Using PBE in the unnamed plane-wave code, we calculate the maximum zone-centre phonon frequency without LO shift of one candidate after another from 11 crystals of space group R3m until one comes within 10.0 cm⁻¹ of 382.9 cm⁻¹.

Each candidate's bulk modulus, known from earlier work of this kind, is given in the table that follows.

```
candidate,bulk modulus (GPa)
YSc2GaN4,184.1
TiTa2NbC4,297.4
HgZnTe2,37.8
NbAu3Se3S,32.3
Zr4SeS7,38.9
Si2Ge2Sn,60.7
Al2SbP,61.3
Sc3AlInN5,197.9
K4ZnAsP,15.9
TiZnCS,62.3
Al2Ga2Sb3As,49.3
```

Earlier results for crystals of space group R3m show that those with a higher bulk modulus mostly have a higher maximum zone-centre phonon frequency without LO shift. This guides the choice of the next candidate.

The search begins with TiTa2NbC4, for which the calculation gives 684.5 cm⁻¹. The result is above the target. We therefore move to a lower bulk modulus and take YSc2GaN4 (184.1 GPa), which gives 615.3 cm⁻¹. That is too high, so the next candidate is a crystal with a lower bulk modulus: TiZnCS, whose bulk modulus is 62.3 GPa. It gives 800.6 cm⁻¹. The result for TiZnCS runs against the expected tendency and moves away from the target. Other things besides bulk modulus must play a part, so the search continues. As the result lies above the target, the next choice is K4ZnAsP, with a lower bulk modulus of 15.9 GPa. It gives 377.4 cm⁻¹. This crystal is therefore the one we were looking for, and no further candidates need checking.